# CdS (zinc blende): volume per atom as controlled by biaxial strain in the (111) plane

The aim is to find the biaxial strain in the (111) plane at which CdS (zinc blende) has a volume per atom of 25.04 Å³ (tolerance 0.04 Å³). Calculations were run with PBEsol in VASP 6.6.1. The available settings are limited to 0, +1, +2 and +3 %.

The first run, at 0 %, gives 24.80 Å³. The value so far is too low. Since stretching a crystal usually gives it more volume, the next run used +1 %, which gave 25.07 Å³.

This meets the target within the tolerance, and the search finished after two runs. An interpolation between the calculated points places exactly 25.04 Å³ at about +0.89 %.